Which of 12 crystals of space group Cmmm comes to a mean nearest-neighbour distance of 2.1465 Å, within 0.0400 Å, was determined through successive TPSS calculations in VASP 6.6.1, one candidate per run. For all candidates, the mean atomic mass is known beforehand, as shown below.

| candidate | mean atomic mass (u) |
|---|---|
| Ta2O5 | 63.13 |
| CoCu | 61.24 |
| AgAu2 | 167.27 |
| AgRe | 147.04 |
| AgMo | 101.91 |
| NaLiTa2S6 | 58.42 |
| HfSi | 103.29 |
| TiSiO4 | 23.32 |
| Al2NiRu | 53.43 |
| SiGeO4 | 27.45 |
| Mn2Hg2N | 105.01 |
| AgW | 145.86 |

For crystals of space group Cmmm, earlier calculations indicate that the mean nearest-neighbour distance is mostly larger where the mean atomic mass is higher. The search made use of this.

For AgW, the first crystal calculated, the mean nearest-neighbour distance is 2.6917 Å.

Since the value exceeds the target, the next candidate is Ta2O5, whose mean atomic mass is lower at 63.13 u. Its result is 1.9492 Å.

From the last two results, a linear estimate points to a mean atomic mass of about 85.11 u. Among the crystals not yet calculated, AgMo lies nearest, at 101.91 u, and gives 2.6602 Å.

The search ended without a match. Taken together, the results and the rule that guided the search place the sought crystal at a mean atomic mass between 63.13 u and 101.91 u, yet none of the remaining candidates falls within that interval. The closest value obtained was that of Ta2O5, at 1.9492 Å.